Among 13 crystals that contain aluminium, which one has a band gap of 3.10 eV, within 0.20 eV? I find out with SCAN calculations in VASP, one crystal at a time.

The table below lists the volume per atom of each candidate, taken from earlier calculations.

```
candidate,volume per atom (Å³)
Ga3AlAs4 (Pm-3m),18.7
YAl3In4N8 (Cm),13.7
AlAs (wurtzite),22.8
TiAl6Mo (Cmmm),15.1
TiAlRu (Amm2),15.1
AlIn (CsCl type),21.1
YAlO3 (R3m),11.7
AlInSbAs (P3m1),28.7
MgAl2 (cubic Laves),18.5
GaAl3N4 (R-3m),8.5
ScAlO3 (I4/mcm),9.3
Y2AlGaN4 (I-4),13.0
SrTiAl2O6 (P4/mmm),9.8
```

Earlier results for crystals that contain aluminium show that those with a larger volume per atom mostly have a smaller band gap. I use this to choose the next candidate.

The first candidate is TiAl6Mo, and its band gap comes out as 0.00 eV. The result is below the target. I therefore choose GaAl3N4, with a smaller volume per atom of 8.5 Å³, and get 3.78 eV. By a straight line through the two latest results, the target should lie at a volume per atom near 9.7 Å³. The remaining crystal closest to this is SrTiAl2O6 (9.8 Å³). Its result is 0.52 eV. The last two results, joined by a straight line, point to a volume per atom of about 8.8 Å³. I pick ScAlO3, the nearest remaining candidate with 9.3 Å³, which gives 3.21 eV. This is the crystal I was after, which ends the search.